Among 10 crystals of space group I4mm that contain oxygen, find one with a bulk modulus of 75.8 GPa (tolerance 2.0 GPa). Calculations: MACE-MPA-0 in MACE, one candidate per run.

Earlier calculations give the formation energy of each candidate:

\begin{tabular}{lr}
\hline
candidate & formation energy (eV/atom) \\
\hline
NaLi2CuO2 & -1.4570 \\
Ca4SbPO & -1.6923 \\
Ca4BiPO & -1.6269 \\
Rb6PbO5 & -1.1694 \\
TiSnPb2O6 & -1.9857 \\
Ca4BiSbO & -1.6079 \\
KLi2CuO2 & -1.3988 \\
Ca4AsPO & -1.7315 \\
KNa2AgO2 & -1.0916 \\
HfTi2N2O & -2.0285 \\
\hline
\end{tabular}

For crystals of space group I4mm that contain oxygen, previous calculations show formation energy and bulk modulus mostly moving in opposite directions: a higher formation energy, a lower bulk modulus. The choice follows from that.

1. Starting with Ca4BiSbO: 43.7 GPa.
2. As the value fell short of the target, Ca4AsPO, whose formation energy is lower at −1.7315 eV/atom, was calculated next and gave 57.2 GPa.
3. A linear estimate from the last two points gives a formation energy of about −1.9018 eV/atom. TiSnPb2O6 (−1.9857 eV/atom) is nearest and gives 76.4 GPa.

It matches 75.8 GPa, which ends the search after three runs.